### Tuning the density of Tl3AsS3 (R3m) by varying the pressure

For Tl3AsS3 (R3m), a density of 7.281 g/cm³ is wanted, with a tolerance of 0.060 g/cm³. The pressure is changed from run to run, and the density is calculated each time with r2SCAN in VASP. Runs are restricted to a fixed set of settings, namely 0, 2, 4 and 6 GPa.

The first run is made at 0 GPa, and a value of 6.733 g/cm³ is obtained. A value that is too low has been obtained. As pressure raises the density, the next run is made at 2 GPa. This run yields 7.270 g/cm³. The result is close enough to the target, 7.281 g/cm³, and no further runs are needed. In total, two runs were made.